Screening crystals of three elements by longitudinal speed of sound

Calculations with PBE+D3(BJ) in CP2K 2026.2 are used, one candidate at a time, to find which of 14 crystals of three elements reaches a longitudinal speed of sound of 5.75 km/s, allowing 0.10 km/s.

The following table gives, for each candidate, the mean nearest-neighbour distance obtained in earlier calculations.

| candidate | mean nearest-neighbour distance (Å) |
|---|---|
| Cd4TeSe3 (P-43m) | 2.6901 |
| InAlSb2 (P3m1) | 2.7150 |
| CsBiO2 (R-3m) | 2.6263 |
| LaZnCu (Imm2) | 2.7569 |
| CdSnAs2 (I-42d) | 2.6467 |
| AlInS3 (P6_3/mmc) | 2.4167 |
| ZnSnO3 (R32) | 2.0477 |
| Sr3BiP (Pm-3m) | 3.1012 |
| Cd2TeSe (P-4m2) | 2.7177 |
| InTlTe5 (I-4) | 2.8902 |
| MgGeO3 (R-3) | 1.9177 |
| Zn3SeS2 (I-4m2) | 2.3605 |
| Sr3BiAs (Pm-3m) | 3.1577 |
| AgAsS2 (R-3m) | 2.6179 |

Within crystals of three elements, previous results suggest that a larger mean nearest-neighbour distance usually comes with a lower longitudinal speed of sound, so the mean nearest-neighbour distance serves as a guide.

First to be calculated is InAlSb2, which comes out at 3.98 km/s. Since the result lies below the target, the next candidate should have a smaller mean nearest-neighbour distance. The crystal Zn3SeS2, with 2.3605 Å, gives 4.98 km/s. A linear estimate through the previous two points places the target at a mean nearest-neighbour distance near 2.0875 Å. Of the untried candidates, ZnSnO3 with 2.0477 Å lies closest and comes out at 5.83 km/s. With this the result falls inside the tolerance, which identifies the crystal that was looked for.